Among 14 crystals that contain aluminium, one with a formation energy of -0.4485 eV/atom, within 0.0500 eV/atom, was sought. Candidates were calculated one after another with LDA, using VASP 6.6.1.

Below, each candidate is listed with its mean nearest-neighbour distance, taken from earlier calculations.

```
candidate	structure	mean nearest-neighbour distance (Å)
Al4Ni2AgRu	P4/mmm	2.5332
AlGaIn2O6	R3	1.9604
Al2Ga4Sb3P3	P-4m2	2.4441
AlGa5Sb6	Pm	2.6218
La2AlRuS6	P4/mmm	2.4741
Al8Cu3Ru	C222	2.4996
AlIn3Sb3P	R3m	2.5705
NbAl6W	P4/mmm	2.6790
GaAlSb2	F-43m	2.6333
SrAl2Ag2	I4/mmm	2.7502
Al3SbP2	P3m1	2.4012
Hf4AlGeC2	P-6m2	2.4002
KYAl8	C2/m	2.7000
AlGaNi12Si2	I4/mmm	2.4134
```

For crystals that contain aluminium, earlier results indicated that the formation energy was mostly higher where the mean nearest-neighbour distance was larger. This rule guided the search.

1. The search began with Al8Cu3Ru, which gave -0.2517 eV/atom.
2. The result was too high, so a crystal with a smaller mean nearest-neighbour distance was taken next: Al2Ga4Sb3P3, whose mean nearest-neighbour distance is 2.4441 Å. It gave -0.2261 eV/atom.
3. For Al2Ga4Sb3P3, the result departed from the target in spite of its mean nearest-neighbour distance, so the rule of thumb did not fully hold. Since the value exceeded the target, the next candidate was Hf4AlGeC2, with a smaller mean nearest-neighbour distance of 2.4002 Å. Its result was -0.8363 eV/atom.
4. Since the value fell short of the target, the next candidate was AlGaNi12Si2, with a larger mean nearest-neighbour distance of 2.4134 Å. Its result was -0.4783 eV/atom.

This crystal matched the target of -0.4485 eV/atom, and the search was ended after four runs.